TiN (rock salt): finding the pressure that gives the wanted volume per atom

The task is to find the pressure that brings the volume per atom of TiN (rock salt) to 9.32 Å³, within 0.01 Å³. Calculations with PET-MAD-S 1.6 in UPET 0.3.1 answer it. We restrict the search to 0, 1.5, 3, 4.5 and 6 GPa, since the setup allows runs at these settings only.

We begin with a run at 0 GPa, which gives 9.54 Å³. The result so far is too high. Since pressure lowers the volume per atom, the search moves to 3 GPa, which gives 9.43 Å³. A linear estimate from the last two runs puts the target near 6.0 GPa. We run the nearest available setting, 6 GPa, and get 9.32 Å³. The result matches 9.32 Å³ within the tolerance, and the search stops after three runs.